Setting the minimum direct gap of Ca2SnO4 (Pbam) through control of strain along [001] under uniaxial stress

This section determines the strain along [001] under uniaxial stress at which the minimum direct gap of Ca2SnO4 (Pbam) reaches 2.76 eV, within 0.01 eV. The answer is obtained from vdW-DF-cx calculations in VASP 6.6.1. Before these calculations, all structures were relaxed with PBE. The available runs are restricted to the settings -1.5, -1, -0.5 and 0 %.

A first calculation at −1.5 % gives 2.81 eV. Because the initial run was made at the extreme setting and its value was too high, the search could continue in one direction only. At −0.5 % the value is 2.75 eV. This meets the target within the tolerance, and the search is concluded. The setting for exactly 2.76 eV, interpolated between the runs, is about −0.667 %.